## Screening crystals of space group Cm for a target band gap

To find which of 13 crystals of space group Cm reaches a band gap of 0.413 eV (within 0.100 eV), candidates were run one by one with LDA in VASP. Each candidate's mean atomic mass is available beforehand, as listed here.

| candidate | mean atomic mass (u) |
|---|---|
| Cs2Ge2I3Br3 | 103 |
| Y2Sc4InN7 | 41 |
| Co2NiCu | 60 |
| LaYSc2O6 | 41 |
| Ge2TeS | 76 |
| SiGePb | 103 |
| GaInTe3 | 113 |
| AlGaInAs3 | 73 |
| InNiSn | 97 |
| NaLaZr2O6 | 44 |
| Ga2Cd3SiO8 | 45 |
| BaTaNb2O6 | 60 |
| Fe2NiPdPt2 | 111 |

For crystals of space group Cm, earlier results link a higher mean atomic mass to a smaller band gap in most cases. The choice of candidates follows that trend.

A first calculation for GaInTe3 returns 0.177 eV. That is too low, so a crystal with a lower mean atomic mass is next: Fe2NiPdPt2, with a mean atomic mass of 111 u. It gives 0.000 eV. The result for Fe2NiPdPt2 moved away from the target, against the rule of thumb, so mean atomic mass is not all that counts. The search continues. With the result too low, the search moves to SiGePb, whose mean atomic mass is 103 u, a lower value. It yields 0.000 eV. Too low. Moving to a lower mean atomic mass, the next candidate is InNiSn (97 u), which gives 0.000 eV. The value is below target. A lower mean atomic mass should help, so Ge2TeS (mean atomic mass 76 u) was run next and gives 0.396 eV. That matches the target of 0.413 eV, and the search ends after five runs.